Which of 11 crystals of space group Cmmm that contain oxygen has a volume per atom of 11.5 Å³, within 0.2 Å³? The volume per atom is calculated for one candidate at a time with SevenNet-0 in SevenNet 0.13.0.

The candidates, with their known mean atomic mass:

```
candidate,mean atomic mass (u)
Re2MoO9,51.03
SiGe2SnO8,35.00
BaSrZr2O6,50.34
Hf3SiO8,57.63
TaAlO4,45.32
Bi4TeSO4,105.96
Sb3O7F,45.12
Zn2GeO4,38.20
La3TiAl2O9,44.17
Zr2HfSn3O9,57.40
TiIrO4,50.68
```

Among crystals of space group Cmmm that contain oxygen, a higher mean atomic mass has mostly gone with a larger volume per atom in earlier results. The choice of candidates follows this rule.

Calculation begins with Zn2GeO4, whose volume per atom is 10.9 Å³.

Too low, so the search turns to a higher mean atomic mass, choosing La3TiAl2O9 (44.17 u), which gives 11.5 Å³.

This crystal meets the criterion, and the search concludes after two runs.